At which number of layers does the minimum direct gap of ZnPbO2 (P4mm) come to 1.8 eV, within 0.1 eV? Calculations with HSE06 in the unnamed code answer this. For the crystal structures, a prior relaxation with r2SCAN+rVV10 was used. Results are available for 1, 2, 3 and 4 layers, and nowhere in between.

Starting at 2 layers gives a value of 3.3 eV.

Too high so far. A single point cannot tell which way the value moves, so another run is made at 4 layers, giving 1.8 eV.

With 1.8 eV at 4 layers, the target of 1.8 eV is met, and the search ends after two runs.